Which of the crystals of space group P1 has the wanted formation energy

Question: which of 12 crystals of space group P1 has a formation energy of -0.3705 eV/atom, within 0.0900 eV/atom? Formation energy was calculated one candidate at a time with LDA in VASP.

Known mean nearest-neighbour distances from earlier calculations, per candidate:

| candidate | mean nearest-neighbour distance (Å) |
|---|---|
| MgZnCdHg3Te6 | 2.702 |
| ScAl6Ga3In2P12 | 2.365 |
| Y2Sc6AlInN10 | 2.163 |
| Li4TeSeO6 | 1.843 |
| TaGaO4 | 1.836 |
| Cs8Mg4Sb3AsI4 | 3.123 |
| ZrHf3Te2S2O4 | 2.264 |
| Y2AlGa2InN6 | 1.974 |
| Zr3HfTe2S2O4 | 2.274 |
| HfSi2GeN4O2 | 1.708 |
| Mg3Zn5Te2Se6 | 2.468 |
| Li4Si3GeO10 | 1.685 |

Earlier results for crystals of space group P1 show that those with a larger mean nearest-neighbour distance mostly have a higher formation energy. That guides the choice here. Starting with Li4Si3GeO10, the formation energy comes out as -2.7590 eV/atom. The result is too low. MgZnCdHg3Te6, whose mean nearest-neighbour distance is 2.702 Å and so larger, gives -0.3214 eV/atom. This crystal meets the target within the tolerance. Total: two runs.